Among 16 crystals that contain gallium, one is sought whose band gap equals 1.87 eV, to within 0.10 eV. Candidates are calculated one after another with r2SCAN+D3(BJ), using the unnamed plane-wave code. The following table lists the candidates together with their mean atomic mass, which is already known.

```
candidate      structure  mean atomic mass (u)
AlGaB10As2N10         P1                  20.6
ScGaAu2O4          P-3m1                  71.6
GaAgSe2            I-42d                  83.9
GaCuTe2            I-42d                  97.1
Ga2AsP             P-4m2                  61.3
Ga2InN3           Cmc2_1                  49.4
Ga3AlAs4           P-4m2                  67.0
AlGa2N3               Cm                  34.7
GaInTeSe             R3m                  97.8
Ga2Bi2Te3S3           Pm                 103.6
YGa4N5              C2/m                  43.8
Ga7InN8             P3m1                  44.7
Al3Ga2InP6          P31m                  43.4
ZnGa2O4           spinel                  38.4
GaInN2            Pmc2_1                  53.1
GaSb            wurtzite                  95.7
```

Prior results for crystals that contain gallium suggest that the band gap is mostly smaller where the mean atomic mass is higher, and the search makes use of this relation.

The search begins with GaSb, for which the calculation gives 0.45 eV.

This result is too low, so a crystal with a lower mean atomic mass is taken next: Ga2AsP, whose mean atomic mass is 61.3 u. It gives 1.52 eV.

A straight line through the last two results places the target at a mean atomic mass of about 50.0 u. Among the remaining candidates, Ga2InN3 comes nearest, with 49.4 u, and gives 1.44 eV.

Against the expectation from the rule of thumb, Ga2InN3 gives a value further from the target. The mean atomic mass is therefore not the sole factor, and the search proceeds. As the result is too low, ZnGa2O4 is chosen next, its mean atomic mass of 38.4 u being lower. It produces 3.31 eV.

Joining the last two results by a straight line indicates a mean atomic mass of roughly 46.9 u for the target. The nearest remaining candidate is Ga7InN8 (44.7 u), which gives 1.92 eV.

With this value the search is complete, as this crystal meets the requirement.